# Matching a target ionisation energy within films that contain sodium

The search covers 10 films that contain sodium. The goal is an ionisation energy of 3.48 eV within 0.10 eV, calculated for each candidate in turn with HSE06@PBE in GPAW 26.7.0. The crystal structures were relaxed with r2SCAN before these calculations. We start from known values. The next table gives the band gap of each candidate from earlier work.

| candidate | crystal structure | film | band gap (eV) |
|---|---|---|---|
| BaNa2S2(11-20) | P-3m1 | 9.1 Å | 3.363 |
| NaLaTe2(10-10) | R-3m | 6.6 Å | 2.177 |
| NaMgSb(001) | P4/nmm | 7.6 Å | 1.796 |
| KNaTe(001) | Pnma | 9.2 Å | 2.506 |
| NaNO2(010) | Imm2 | 8.1 Å | 3.737 |
| NaS(11-20) | P6_3/mmc | 11.2 Å | 2.287 |
| NaLuS2(11-20) | R-3m | 7.7 Å | 3.670 |
| Na3PN2O6(010) | Imm2 | 10.5 Å | 4.217 |
| Na2PtH6(110) | Fm-3m | 10.2 Å | 4.665 |
| Na2Se(110) | antifluorite | 4.8 Å | 2.946 |

The choice follows a trend from earlier results for films that contain sodium. Where the band gap is larger, the ionisation energy is mostly higher as well.

KNaTe(001) comes first, with an ionisation energy of 3.96 eV. Too high, so you choose NaLaTe2(10-10), whose band gap is smaller at 2.177 eV. The calculation gives 4.67 eV. Contrary to the rule, NaLaTe2(10-10) moves away from the target. So the band gap is only part of the picture, and the search goes on. Since the value exceeds the target, NaMgSb(001) comes next, with a smaller band gap of 1.796 eV. It gives 3.41 eV. The value is close enough to 3.48 eV, so this crystal is the answer.